To find the thickness of a hydrogen-capped film with (111) faces at which Ge (diamond) had a minimum direct gap of 0.29 eV, within 0.02 eV, a series of PBEsol calculations was run in SIESTA 5.4.2. Runs were possible at 6.5, 9.8, 13.1 and 16.4 Å and at no intermediate or further settings.

The first value obtained, at 6.5 Å, was 0.69 eV.
At the outermost setting the value was too high. This left the settings on one side only, and of these 9.8 Å was taken next. It gave 0.46 eV.
Continuing in the same direction as the last step, a run at 13.1 Å gave 0.35 eV.
The last step had gone the right way but not far enough, so the next run was made further on, at 16.4 Å. It gave 0.29 eV.
The search was therefore finished, having reached 0.29 eV within the tolerance.